## A crystal with a chosen mean nearest-neighbour distance from among crystals of space group P-6m2

The question here is which of 11 crystals of space group P-6m2 has a mean nearest-neighbour distance of 2.672 Å, within 0.010 Å. The mean nearest-neighbour distance is calculated with PBE+D3(BJ) in VASP, for one candidate at a time. Each candidate's mean atomic mass is known beforehand, as the following table shows.

| candidate | mean atomic mass (u) |
|---|---|
| BP | 20.89 |
| NbTeS | 84.19 |
| NbWP2Cl2 | 68.27 |
| ReMoSeS3 | 76.22 |
| MoPI | 84.61 |
| TiMoS4 | 45.34 |
| VCrS4 | 38.53 |
| ReMoSe4 | 99.67 |
| WMoP2Cl2 | 68.77 |
| TiWMo2Se8 | 87.95 |
| TaWTe2Se2 | 129.66 |

Among crystals of space group P-6m2, a higher mean atomic mass has mostly gone together with a larger mean nearest-neighbour distance in earlier results. The search makes use of this tendency.

The first candidate is NbWP2Cl2, whose mean nearest-neighbour distance comes out as 2.552 Å. The value is below the target, and the next candidate is therefore NbTeS, whose mean atomic mass of 84.19 u is higher. Its result is 2.638 Å. On a linear estimate from the last two results, the target corresponds to a mean atomic mass of roughly 90.48 u. The closest remaining candidate is TiWMo2Se8, at 87.95 u, which yields 2.535 Å. The result for TiWMo2Se8 has moved away from the target, against the rule of thumb, so the mean atomic mass cannot be all that counts. The search nevertheless goes on. As the last result is too low, we move to ReMoSe4, whose mean atomic mass is higher at 99.67 u, and obtain 2.527 Å. Contrary to the rule of thumb, ReMoSe4 takes the result further from the target, which shows that the mean atomic mass is not the only factor at work. We continue the search all the same. To raise the result, a crystal with a higher mean atomic mass is chosen, namely TaWTe2Se2 at 129.66 u, and it yields 2.671 Å. With this value inside the tolerance, the crystal in question has been found.